Goal: among 8 crystals of space group R3m that contain sulfur, find one whose mean nearest-neighbour distance is 2.692 Å within 0.030 Å. Method: PBE calculations in GPAW 26.7.0, one candidate after another.

The table below lists the mean atomic mass of each candidate, which is already known.

| candidate | mean atomic mass (u) |
|---|---|
| CrAgS2 | 56.0 |
| Al3Fe3S4O4 | 31.5 |
| Sn4Se3S5 | 72.7 |
| Pt3SnPbTeS | 153.0 |
| Al2CS | 24.5 |
| Sn4Te3S5 | 84.8 |
| HgPbTeS | 141.9 |
| SrCaTeS | 71.8 |

To decide which candidate to try, we use what is known about crystals of space group R3m that contain sulfur. Earlier results show that those with a higher mean atomic mass mostly have a larger mean nearest-neighbour distance.

Starting with Al2CS, we obtain 2.047 Å.

The result is below the target. The next choice is a crystal with a higher mean atomic mass: HgPbTeS, at 141.9 u. It gives 2.808 Å.

The result is above the target. The next choice is a crystal with a lower mean atomic mass: Sn4Se3S5, at 72.7 u. It gives 2.636 Å.

Linear estimate: a mean atomic mass of about 95.2 u. Nearest candidate left: Sn4Te3S5, with 84.8 u. Result: 2.701 Å.

The result lies within the tolerance around the target, which makes this crystal the answer to the search.